**Identifying a crystal with the target density of states near the Fermi level among crystals that contain zirconium**

We search 10 crystals that contain zirconium for a density of states near the Fermi level of 0.486 states/eV per atom, within 0.009 states/eV per atom, with one PBEsol calculation in Elk per candidate. The calculations use structures previously relaxed with PBE.

The mean atomic mass of each candidate is already known:

```
candidate         mean atomic mass (u)
ZrWS2 (Pmm2)                     84.80
ZrNbC2 (P4/mmm)                  52.04
ZrTaN2 (P-3m1)                   75.05
ZrB2 (P6/mmm)                    37.61
ZrTaC (P3m1)                     94.73
ZrNb2N3 (I4/mmm)                 53.18
ZrTiN2 (R-3m)                    41.78
ZrN (rock salt)                  52.62
ZrMoN2 (Pnnm)                    53.80
ZrVSi (P4/nmm)                   56.75
```

Among crystals that contain zirconium, a higher mean atomic mass has mostly gone with a higher density of states near the Fermi level in earlier results. The choice is guided by this.

The first candidate, ZrNbC2, gives 0.318 states/eV per atom.

Too low. The next candidate has a higher mean atomic mass: ZrTaN2, at 75.05 u, gives 0.434 states/eV per atom.

A straight line through the last two points gives a mean atomic mass of about 85.36 u. We take ZrWS2, whose mean atomic mass of 84.80 u is nearest among those left, and obtain 0.548 states/eV per atom.

The search stopped without a match. A mean atomic mass between 75.05 u and 84.80 u would be expected from the results and the guiding rule, but no candidate left to try falls in that range. The value closest to it was 0.434 states/eV per atom, obtained for ZrTaN2.